**Search over pressure for a chosen mean nearest-neighbour distance of WMo (Cmme)**

Using EAM in LAMMPS 22 Jul 2025, I searched for the pressure at which WMo (Cmme) has a mean nearest-neighbour distance of 2.7023 Å, to within 0.0020 Å. The available runs cover 0, 3, 6 and 12 GPa and nothing in between.

The first run, at 0 GPa, gives 2.7365 Å. At this point the value was too high, and it is known that pressure usually brings the atoms closer together. Following that, I tried 6 GPa, which gave 2.7183 Å. A linear estimate gives about 11.3 GPa. The nearest available setting is 12 GPa, and there the value is 2.7013 Å. That is within the tolerance, so I ended the search here after three runs.